### Screening crystals that contain gallium for a specified formation energy

It was to be found which of 11 crystals that contain gallium reaches a formation energy of -1.973 eV/atom, within 0.070 eV/atom. For this, the candidates were calculated one at a time with LDA, using CP2K 2026.2. The table below gives the volume per atom for each candidate, as obtained in earlier calculations.

```
candidate	structure	volume per atom (Å³)
Sc3GaN4	P-43m	13.20
ScAl2GaO6	R3	9.33
GaSb	wurtzite	27.75
AlGaInSb3	Cm	29.87
Al2Ga3InAs3N3	P31m	16.60
Ga3Sb2As	Imm2	25.85
Ga2Ge2O7	C2/c	11.59
AlGaInP3	Cm	21.45
AlGa5As6	Pm	22.23
Ga2InAs3	P3m1	24.02
Al4GaSb5	Imm2	28.27
```

For crystals that contain gallium, a larger volume per atom has been found in earlier results to go mostly with a higher formation energy. The choice was guided by this.

For GaSb, the first candidate, the formation energy came out as -0.140 eV/atom.

Too high a result was obtained, and the next candidate, Sc3GaN4, was picked for its smaller volume per atom of 13.20 Å³. Its result is -1.638 eV/atom.

The last two results, joined by a straight line, reach the target at a volume per atom of about 9.95 Å³. The candidate nearest to this, ScAl2GaO6 (9.33 Å³), gave -3.175 eV/atom.

A straight line through the last two results puts the target at a volume per atom of about 12.36 Å³. Of the candidates left, Ga2Ge2O7 comes nearest (11.59 Å³), and it gave -1.993 eV/atom.

The tolerance is met, so this is the crystal that was being looked for.